LaCuSeO (P4/nmm): setting the in-plane stress by biaxial strain in the (001) plane

The goal is the biaxial strain in the (001) plane at which LaCuSeO (P4/nmm) has an in-plane stress of 1.45 GPa, to within 0.30 GPa. Runs use PBE in VASP. Settings available for runs: -2, -1, +1 and +2 %. Intermediate values are not covered.

A first run at -1 % yields -1.46 GPa.

So far the result is too low. It is known that more stretching needs more tensile stress, so +1 % is the next setting to try. It gives 1.35 GPa. With 1.35 GPa at +1 %, the target of 1.45 GPa is reached after two runs.